# Si10GeSn (Cm): locating a target band gap as a function of biaxial strain in the (100) plane

This search addresses the biaxial strain in the (100) plane at which Si10GeSn (Cm) attains a band gap of 0.481 eV (tolerance 0.008 eV), using Quantum ESPRESSO at the PBE level. Only the settings -3, -2, -1 and 0 % were accessible to the calculations.

At -2 %, a value of 0.374 eV is obtained. Being too low, this value is followed by a second run at 0 %, which is needed to determine the direction of change and gives 0.478 eV. The result falls within the tolerance, and the search was terminated at this point.